This memo describes a search among 8 crystals of space group P4mm that contain arsenic for one with a net spin moment per atom of 1.156 μB, within 0.004 μB. Candidates are calculated one by one with PBEsol in GPAW 26.7.0.

For each candidate, the density of states near the Fermi level is already known from previous calculations and is listed below.

| candidate | DOS within 0.2 eV of the Fermi level (states/eV per atom) |
|---|---|
| Cr2Cu2AsP | 0.5 |
| Mn2Zn2SbAs | 0.7 |
| Fe4SbAs | 0.9 |
| CoNiAs2O6 | 0.4 |
| Mn2Ag2SbAs | 0.4 |
| Mn2Au2SbAs | 0.5 |
| Mn2Cu2AsP | 0.3 |
| Mn2Cu2SbAs | 0.4 |

Earlier results for crystals of space group P4mm that contain arsenic show that those with a higher density of states near the Fermi level mostly have a larger net spin moment per atom. This guides the choice of the next candidate. A first calculation, for CoNiAs2O6, gives 0.130 μB. With the result too low, a candidate with a higher density of states near the Fermi level is selected, namely Fe4SbAs at 0.9 states/eV per atom. It yields 1.156 μB. The search is therefore complete, with this crystal as the result after two runs.